**A target electron affinity among films with (11-20) faces**

Which of 10 films with (11-20) faces has an electron affinity of 3.98 eV, within 0.04 eV? Calculations with revTPSS in VASP 6.6.1 are run for one candidate at a time. The crystal structures were relaxed beforehand with r2SCAN. Previous calculations have determined the band gap of all candidates. The table gives these results.

| candidate | crystal structure | film | band gap (eV) |
|---|---|---|---|
| AlGa4Sb2As3(11-20) | R3m | 8.3 Å | 0.876 |
| Al3In2P5(11-20) | R3m | 4.0 Å | 2.204 |
| InSb(11-20) | wurtzite | 6.9 Å | 0.759 |
| MgScGaO4(11-20) | R3m | 6.6 Å | 3.367 |
| HgCdTe2(11-20) | R3m | 9.4 Å | 1.100 |
| SnPb2Se3(11-20) | P-3m1 | 4.3 Å | 1.393 |
| ScAl2InN4(11-20) | P3m1 | 8.3 Å | 1.540 |
| AlInSbP(11-20) | R3m | 8.5 Å | 1.150 |
| Al5SbAs3P(11-20) | R3m | 8.1 Å | 0.999 |
| Sn3TeSe2(11-20) | P-3m1 | 4.4 Å | 1.160 |

Earlier results for films with (11-20) faces show that the band gap and the electron affinity mostly move in opposite directions. This trend guides the choice of candidates. The first candidate is ScAl2InN4(11-20). Its electron affinity comes out as 3.14 eV. The target lies above this value. The next crystal should have a smaller band gap, and InSb(11-20), at 0.759 eV, is chosen. Its result is 4.20 eV. The last two results define a straight line that meets the target at a band gap near 0.921 eV. The candidate AlGa4Sb2As3(11-20), with 0.876 eV, comes closest. The calculation gives 4.01 eV. This crystal meets the target of 3.98 eV within the tolerance. Three runs were needed in total.